The biaxial strain in the (001) plane needed for a given band gap of ZnTe (zinc blende)

At which biaxial strain in the (001) plane does the band gap of ZnTe (zinc blende) reach 2.734 eV, within 0.010 eV? Calculations with PBE0@PBE in GPAW answer the question. Structural relaxation was done beforehand with PBEsol, a different method from that of the calculations themselves. Calculations are available only at 0, +0.8, +1.6 and +2.4 %.

A first run at 0 % yields 2.907 eV. At the first setting, which lies at the edge of the range, the value was too high. The search continues on the only side left, with +1.6 %, and the result is 2.740 eV. The result is within the tolerance, and with that the search is complete after two runs.